**Which of the crystals of three elements has the mean nearest-neighbour distance we need**

Goal: find, among 14 crystals of three elements, a crystal whose mean nearest-neighbour distance is 2.6595 Å give or take 0.0300 Å. Method: MACE-MPA-0, code: MACE, one crystal per run. Each candidate's mean atomic mass is known in advance and given below.

| candidate | structure | mean atomic mass (u) |
|---|---|---|
| Zn3GeO4 | P3m1 | 41.6 |
| Ga4SbP3 | P-43m | 61.7 |
| Hf3W3C5 | Cm | 104.3 |
| GaInSe3 | R3c | 84.3 |
| NaMnP | P4/nmm | 36.3 |
| Mn3Cu3Sn2 | Amm2 | 74.1 |
| Cr6SiAs | Pm-3 | 51.9 |
| ScZr3Si4 | Imm2 | 53.9 |
| SrNi2As2 | P4/nmm | 71.0 |
| MgCuO2 | Cm | 30.0 |
| NdNiO3 | cubic perovskite | 50.2 |
| ZnP2O6 | C2/c | 24.8 |
| GeSn8C | Imm2 | 103.4 |
| ZrNbO4 | Pc | 41.4 |

For crystals of three elements, earlier results show a mean nearest-neighbour distance that is mostly larger where the mean atomic mass is higher. We let this guide which candidate to try. First up is NdNiO3, with a result of 2.0790 Å. To bring the value up we choose a higher mean atomic mass: GeSn8C has 103.4 u and gives 2.6303 Å. That is close enough to 2.6595 Å, and this crystal is the one we were after.